**Selection among crystals of space group R3 by transverse speed of sound**

Among 9 crystals of space group R3, one with a transverse speed of sound of 2.899 km/s is sought. The tolerance is 0.100 km/s. Calculations run one by one with UPET and PET-OMAD-S. The table below lists one value per candidate. That value is the mean nearest-neighbour distance, taken from earlier calculations.

| candidate | mean nearest-neighbour distance (Å) |
|---|---|
| Li7TaO6 | 1.9180 |
| Si13Sn | 2.3628 |
| Ru4Si3Ge | 2.3919 |
| Pd4Si3Ge | 2.5577 |
| Ga7Sb3P4 | 2.4175 |
| CuAgAu4Sn6 | 2.7319 |
| Co3PtSi4 | 2.3416 |
| Na2ZrMoO6 | 2.0189 |
| Li7SbO6 | 1.9179 |

Earlier results for crystals of space group R3 show a trend. Those with a larger mean nearest-neighbour distance mostly have a lower transverse speed of sound. This guides the choice of candidate.

1. The first candidate is Ga7Sb3P4. Its transverse speed of sound comes out as 2.731 km/s.
2. A result that is too low calls for a smaller mean nearest-neighbour distance. The candidate Si13Sn has 2.3628 Å. It yields 4.070 km/s.
3. The linear estimate from the last two results is a mean nearest-neighbour distance of roughly 2.4106 Å. Ru4Si3Ge, with 2.3919 Å, is the closest of those left, and its result is 3.120 km/s.

The search ends without a match. The results so far and the rule that guided the search place the wanted mean nearest-neighbour distance between 2.3919 Å and 2.4175 Å. No untried candidate has a mean nearest-neighbour distance in that range. The closest result was that of Ga7Sb3P4, at 2.731 km/s.